Screening single layers by ionisation energy

Goal: among 13 single layers, find one whose ionisation energy is 6.74 eV within 0.10 eV. Method: HSEsol calculations in VASP, one candidate after another. All structures had first been relaxed with rev-vdW-DF2. The properties were then calculated with another method. Before choosing, we collect what is already known. Earlier calculations provide the band gap for each candidate:

| candidate | band gap (eV) |
|---|---|
| SnSe | 1.351 |
| NiSnBr6 | 2.768 |
| Si3H | 1.470 |
| CrBr3 | 3.018 |
| ScFeCl6 | 3.071 |
| CoCl2 | 3.818 |
| P | 2.717 |
| PtSnSe4 | 1.481 |
| PbSe | 1.762 |
| BP | 1.343 |
| SnSb2Te4 | 0.795 |
| MoTe2 | 1.650 |
| BAs | 1.180 |

For single layers, earlier results give a useful rule: when the band gap is larger, the ionisation energy is mostly higher too. The choice below follows this rule. Candidate 1 is SnSe, with a calculated ionisation energy of 4.69 eV. The result is below the target. The next choice is a crystal with a larger band gap: P, at 2.717 eV. It gives 6.72 eV. P meets the target with 6.72 eV. The search took two runs.